### Finding the biaxial strain in the (100) plane at which Cd8Te6SeS (Pmm2) reaches a target in-plane stress

At which biaxial strain in the (100) plane the in-plane stress of Cd8Te6SeS (Pmm2) comes to 0.365 GPa, within 0.070 GPa, is settled here by calculations with PET-OMAD-S in UPET 0.3.1. Only the settings -1, -0.5, +0.5 and +1 % were available for the runs.

The first run, at -1 %, gives -0.679 GPa. It is known that more stretching needs more tensile stress. With the present value too low, the next run therefore uses -0.5 %, which yields -0.347 GPa. Linear estimation from the last two runs gives about +0.57 %. Of the available settings, +0.5 % lies nearest, and it yields 0.327 GPa. This meets the target: at +0.5 %, the result is 0.327 GPa, reached after three runs.